# Locating a required effective hole mass among crystals of four elements

This search aims to identify, among 10 crystals of four elements, one whose effective hole mass equals 1.31 mₑ within 0.03 mₑ. The effective hole mass of each candidate is computed individually with rev-vdW-DF2 in Quantum ESPRESSO.

The minimum direct gap of each candidate is known from earlier calculations and is listed below.

```
candidate,minimum direct gap (eV)
VReMo2S8 (Imm2),1.156
WMo2Se2S4 (P3m1),0.951
NbSn2SbO6 (Amm2),1.340
WMo3Te2Se6 (P3m1),1.022
NbReW2S8 (Pmm2),1.295
MgSi2GeO6 (R3),3.445
Ge4TeSeS2 (Cm),0.905
Ge5Sn3Se5S3 (Pm),0.752
SiSnSe2F2 (Pmn2_1),1.485
Ga4TeSe2S (Cm),0.840
```

Earlier results show a trend for crystals of four elements: those with a larger minimum direct gap mostly have a larger effective hole mass. Candidates are chosen with this in mind.

1. Beginning with NbReW2S8, the calculation yields an effective hole mass of 0.74 mₑ.
2. Because the result lies below the target, the choice falls on a crystal with a larger minimum direct gap, namely MgSi2GeO6 (3.445 eV). The calculated value is 1.29 mₑ.

With this result inside the tolerance, the search identifies this crystal as the one sought.